Which of 10 crystals that contain molybdenum reaches a maximum zone-centre phonon frequency without LO shift of 276 cm⁻¹, within 10 cm⁻¹? Each candidate is calculated in turn with PET-OMAD-S in UPET 0.3.1. The table gives the known mean atomic mass of each candidate.

| candidate | structure | mean atomic mass (u) |
|---|---|---|
| PtIrMo6 | Pm-3 | 120.38 |
| VMo | CsCl type | 73.45 |
| WMoSi4 | Cmmm | 65.36 |
| NbWMo2Si8 | I-4m2 | 57.78 |
| Ti4Al3Mo | Cm | 46.05 |
| CuIrMo2 | Pmm2 | 111.92 |
| TaWMo2N4 | Pmm2 | 76.59 |
| TiNbMo2 | Imm2 | 83.17 |
| TaMo2 | I4/mmm | 124.28 |
| BaSrWMoO8 | I-4 | 52.73 |

Since earlier results for crystals that contain molybdenum mostly pair a higher mean atomic mass with a lower maximum zone-centre phonon frequency without LO shift, the search is steered accordingly.

The calculation for PtIrMo6, taken first, yields 255 cm⁻¹.

The result is too low, which points to a lower mean atomic mass. The next candidate is therefore CuIrMo2, with a mean atomic mass of 111.92 u, and it gives 244 cm⁻¹.

The rule of thumb fails for CuIrMo2, whose result moved away from the target, so more than the mean atomic mass is at work. The search goes on. Since the result is too low, TaWMo2N4 is taken next, with its lower mean atomic mass of 76.59 u. It gives 556 cm⁻¹.

Since the result is too high, TiNbMo2 is taken next, with its higher mean atomic mass of 83.17 u. It gives 271 cm⁻¹.

The result meets the target of 276 cm⁻¹ within the tolerance, so this is the crystal sought.